Strain along [11-20] under uniaxial stress as a control parameter for the minimum direct gap of LuYO3 (R3c)

Calculations at the PBEsol level with VASP 6.6.1 were used to find the strain along [11-20] under uniaxial stress for which the minimum direct gap of LuYO3 (R3c) equals 4.63 eV to within 0.01 eV. Only the settings -1.5, -0.75, 0 and +1.5 % could be sampled in the calculations.

A first run at −0.75 % gave 4.58 eV.

As the result fell short of the target and one run does not indicate the direction, a second calculation was performed at −1.5 %, yielding 4.63 eV. The deviation from the target of 4.63 eV is smaller than the tolerance, and the search was stopped at this point.